## Searching among crystals of space group P3m1 for a chosen transverse speed of sound

Calculations with SevenNet-l3i5 in SevenNet 0.13.0 are made one candidate at a time, to find which of 12 crystals of space group P3m1 has a transverse speed of sound of 2.497 km/s, within 0.080 km/s.

The table below lists the volume per atom of each candidate, taken from earlier calculations.

```
candidate,volume per atom (Å³)
Ga3SbAs2,25.607
CoPt2W2Si4,15.870
NbMo3CN3,10.562
Al3SbAs2,25.712
TiTa2Nb5C4,14.133
HfMoN,13.483
CoCuRhIr,13.094
MgZnCdTe3,33.451
In3SbAs2,31.960
FeNiPt,12.647
NbVSi3C5,11.424
HfSiC2,13.286
```

Among crystals of space group P3m1, a larger volume per atom has mostly gone together with a lower transverse speed of sound in earlier results, and that pattern guides the search.

The first candidate is HfSiC2, and its transverse speed of sound comes out as 2.693 km/s. Above the target, then. Next in line is CoPt2W2Si4, chosen for its larger volume per atom of 15.870 Å³, and it gives 1.508 km/s. The last two points suggest, along a straight line, a volume per atom near 13.713 Å³. Among those left, HfMoN is closest at 13.483 Å³, and its result is 2.550 km/s. This is the crystal the search was looking for, found after three runs.